The search covers 16 crystals of space group I4/mmm and seeks a mean nearest-neighbour distance of 2.46 Å, within 0.03 Å, using MACE-MPA-0 in MACE for one candidate after another. The table below gives the known mean atomic mass for all candidates.

| candidate | mean atomic mass (u) |
|---|---|
| BaFe2P2 | 62.2 |
| TiTa2C3 | 74.3 |
| PbSb2As2O9 | 53.2 |
| Ti3Nb2N5 | 39.9 |
| Mg2CrO4 | 23.5 |
| Ta2NbCo2Cu | 106.0 |
| LaCu2PS2 | 60.2 |
| Sc3InN4 | 38.2 |
| Mg4MnO5 | 23.2 |
| InCu2 | 80.6 |
| BaReBiSb | 163.6 |
| Al2CoRu | 53.5 |
| Al2CoNi2 | 46.1 |
| Sr5Se4O | 77.0 |
| Co4Ir | 85.6 |
| Mg3Br4F2 | 47.8 |

For crystals of space group I4/mmm, earlier results link a higher mean atomic mass to a larger mean nearest-neighbour distance in most cases. The choice of the next candidate follows this trend.

The first result, for Mg3Br4F2, is 2.27 Å.

Too low. A candidate with a higher mean atomic mass follows, namely BaFe2P2 at 62.2 u, and yields 2.43 Å.

This matches the target of 2.46 Å, and the search ends after two runs.